Here 12 films with (100) faces are searched for a net spin moment per atom of 1.305 μB, within 0.050 μB, with one candidate at a time calculated by PBE in VASP. Structural relaxation preceded these calculations and was done with PBEsol.

Earlier calculations provide the density of states near the Fermi level for every candidate, as collected in the following table.

```
candidate            crystal structure                     film  DOS within 0.2 eV of the Fermi level (states/eV per atom)
LuTi2Ge2Sb(100)                      –   7 Å, Lu at the surface                                                      0.809
CoRuSi2(100)                      P2_1                    9.1 Å                                                      0.487
Fe3CoRu(100)                         –  11 Å, Ru at the surface                                                      1.176
FeCoB2(100)                     Pmn2_1                    9.0 Å                                                      0.585
Cr2SeO3(100)                         –   9 Å, Se at the surface                                                      0.412
Co3Ag(100)                        Pmmn                    8.2 Å                                                      1.070
Mn3P2Te(100)                         –   8 Å, Te at the surface                                                      0.714
Mn3AsP2(100)                         –   8 Å, As at the surface                                                      0.774
CoRuSiGe(100)                     P2_1                   13.9 Å                                                      0.580
V5S2O8(100)                          –   11 Å, S at the surface                                                      0.454
Co3Ru3Si3Ge2Sn(100)                  –  14 Å, Sn at the surface                                                      0.544
CoNiCu(100)                       C2/m                    6.1 Å                                                      1.395
```

For films with (100) faces, earlier results indicate that the net spin moment per atom is mostly larger where the density of states near the Fermi level is higher. The search uses this as a guide.

Calculated first, FeCoB2(100) gives 0.273 μB. Next, because the value is too low, comes Fe3CoRu(100), whose density of states near the Fermi level of 1.176 states/eV per atom is higher. Its result is 1.895 μB. On a straight line through the two latest results, the target lies near a density of states near the Fermi level of 0.961 states/eV per atom. Among the remaining candidates, Co3Ag(100) (1.070 states/eV per atom) is closest and yields 1.315 μB. The crystal thus meets the target within the tolerance, and the search ended.